**Target net spin moment per atom among crystals of space group Cmmm**

This section searches 11 crystals of space group Cmmm for a net spin moment per atom of 2.106 μB ± 0.080 μB. Calculations use WC in FLEUR MaX-R8.1, one candidate at a time. All structures had been relaxed beforehand using PBEsol.

For each candidate, the density of states near the Fermi level from earlier calculations is listed below.

```
candidate    DOS within 0.2 eV of the Fermi level (states/eV per atom)
NbVO4                                                              0.5
TaRuO4                                                             0.6
TiTaO4                                                             0.6
FeCo                                                               0.9
CoW5                                                               0.9
MnPd5                                                              1.2
Fe2Ni2PdPt3                                                        0.9
Mn2AlB2                                                            0.5
Fe3Co                                                              0.9
MnCo2Pd5                                                           0.9
MnFe2Ni2Pt3                                                        0.9
```

Earlier results for crystals of space group Cmmm show that those with a higher density of states near the Fermi level mostly have a larger net spin moment per atom. This guides the choice of candidates.

1. The search starts with TiTaO4, which gives 0.070 μB.
2. Since the value is below the target, FeCo is chosen for its higher density of states near the Fermi level (0.9 states/eV per atom). Result: 2.148 μB.

This is the crystal being searched for, and the search ends.